Among 12 crystals that contain gallium, a crystal with a mean nearest-neighbour distance of 2.55 Å, within 0.03 Å, is sought. Each candidate is calculated in turn with PET-MAD-S 1.6 using UPET 0.3.1. The candidates and their known mean atomic mass are as follows.

| candidate | structure | mean atomic mass (u) |
|---|---|---|
| ScGaGeTe4 | I-4m2 | 99.67 |
| AlGa5Sb5P | Cm | 84.61 |
| ScAl2GaO6 | R3 | 26.46 |
| AlGa4As5 | I-4 | 68.05 |
| Sc2AlGaN4 | Imm2 | 30.33 |
| GaIn5SbAs5 | P3m1 | 95.02 |
| Ga2CuSiN4 | P-6m2 | 35.89 |
| Nb3Ga | Pm-3n | 87.11 |
| Al2GaAs2P | Imm2 | 50.75 |
| GaIn3S4 | I-42m | 67.80 |
| GaCuSeS | P-4 | 61.08 |
| BaGa2As2 | P2_1/c | 85.32 |

Earlier results for crystals that contain gallium show that a higher mean atomic mass mostly comes with a larger mean nearest-neighbour distance. This trend guides the choice of candidates.

1. The first candidate is GaIn5SbAs5, with a calculated mean nearest-neighbour distance of 2.61 Å.
2. This is above the target, so the next candidate has a lower mean atomic mass: Nb3Ga, with a mean atomic mass of 87.11 u. It gives 2.67 Å.
3. The result of Nb3Ga did not follow the working rule and moved away from the target. Other factors besides the mean atomic mass are involved, and further candidates are calculated. With the result too high, the search turns to a lower mean atomic mass. AlGa5Sb5P, with 84.61 u, gives 2.56 Å.

This lies inside the tolerance, which identifies this crystal as the one sought.